### Biaxial strain in the (0001) plane as a handle on the birefringence of MgTe (wurtzite)

Which biaxial strain in the (0001) plane gives MgTe (wurtzite) a birefringence of 0.0296, within 0.0004? Calculations with PBEsol in VASP 6.6.1 will tell us. Here the choice is fixed in advance: a run is possible at -4.5, -3, -1.5 and 0 % and at no other setting.

The first run, at 0 %, gives 0.0275.
Look at where we started: an end of the range, and the value was already too low. Only one direction is left, so we go to −3 %, which gives 0.0315.
A straight line through the last two runs hits the target at about −1.6 %. The nearest available setting is −1.5 %, and there we get 0.0296.
So we are within the tolerance of the target and can stop here.